Tuning the band gap of NaTaO3 (cubic perovskite) through the pressure

The aim of this part of the work was to locate the pressure for which the band gap of NaTaO3 (cubic perovskite) equals 2.579 eV within a tolerance of 0.008 eV. The calculations were carried out with PBE in FLEUR. Prior to these calculations, the crystal structures were relaxed with LDA. Since runs are possible only at 0, 4, 8 and 16 GPa, the answer is restricted to these values.

Starting at 0 GPa, we obtain 2.430 eV. With the first run at the edge of the range giving too low a value, the search could continue in one direction only, and the run at 4 GPa then gave 2.471 eV. Drawing a straight line through the last two points suggests that the target is reached at roughly 14.5 GPa. At the nearest available setting, 16 GPa, the calculation yields 2.581 eV. This value lies within the tolerance, so the search was complete after three runs.